# Reaching a wanted in-plane stress in ZnCuSeS (P3m1) by adjusting the biaxial strain in the (10-10) plane

Our aim is to find the biaxial strain in the (10-10) plane at which ZnCuSeS (P3m1) has an in-plane stress of −2.054 GPa, within 0.200 GPa. To this end we carry out a series of PBE calculations in GPAW 26.7.0. Here the choice is limited: a run can be performed at -2, -1, +1 and +2 %, and at no other setting.

The first run, at +2 %, gives 1.966 GPa. To correct a value that is too high, we use the fact that more stretching needs more tensile stress. It points to −1 % as the next setting, for which we find −1.003 GPa.

If we draw a straight line through the last two results, it meets the target at roughly −2.1 %. We therefore run at −2 %, the closest setting available, and obtain −2.015 GPa. That falls within the tolerance, so no further runs are needed, and the search is complete after three runs.